For RuO4 (C2/c), the biaxial strain in the (001) plane is sought at which the volume per atom equals 15.8 Å³ within a tolerance of 0.1 Å³. The calculations use rev-vdW-DF2 in VASP 6.6.1. At settings other than -2, -1, 0, +1 and +2 %, no runs could be done.

The search begins at 0 %, where the result is 15.3 Å³. It is known that stretching a crystal usually gives it more volume. With the current value too low, the search therefore moves to +1 %, where the result is 15.5 Å³. Drawing a straight line through the two most recent results gives an estimate of about +2.5 %. At the nearest available setting, +2 %, the value is 15.8 Å³. The result therefore agrees with the target of 15.8 Å³ within the tolerance, and no further run is needed.